The lattice parameter a of 13 crystals of space group P3m1 that contain nitrogen is computed candidate by candidate at the PBEsol level in the unnamed code until a value of 2.8543 Å within 0.0300 Å is obtained. Known values of the mean atomic mass are given for all candidates in the following table.

<table>
<tr><th>candidate</th><th>mean atomic mass (u)</th></tr>
<tr><td>TaMo3CN3</td><td>65.4</td></tr>
<tr><td>NbMo3CN3</td><td>54.3</td></tr>
<tr><td>HfTiNbN3</td><td>60.2</td></tr>
<tr><td>TaNb3CN3</td><td>64.2</td></tr>
<tr><td>Al4PN3</td><td>22.6</td></tr>
<tr><td>ZrMo3CN3</td><td>54.1</td></tr>
<tr><td>TiMo3CN3</td><td>48.7</td></tr>
<tr><td>GaIn3N4</td><td>58.8</td></tr>
<tr><td>GaIn5N6</td><td>60.7</td></tr>
<tr><td>In4PN3</td><td>66.5</td></tr>
<tr><td>ZrHfNbN3</td><td>67.4</td></tr>
<tr><td>HfNbAlN3</td><td>56.7</td></tr>
<tr><td>B4PN3</td><td>14.5</td></tr>
</table>

The choice of candidates is guided by earlier results for crystals of space group P3m1 that contain nitrogen, in which those with a higher mean atomic mass mostly show a larger lattice parameter a. Calculation of the first candidate, ZrMo3CN3, gives 2.9020 Å. A lower mean atomic mass is sought next because the value is too high, and TiMo3CN3, with a mean atomic mass of 48.7 u, gives 2.8467 Å. With this value, the target of 2.8543 Å is reached, and this crystal was taken as the answer after two runs.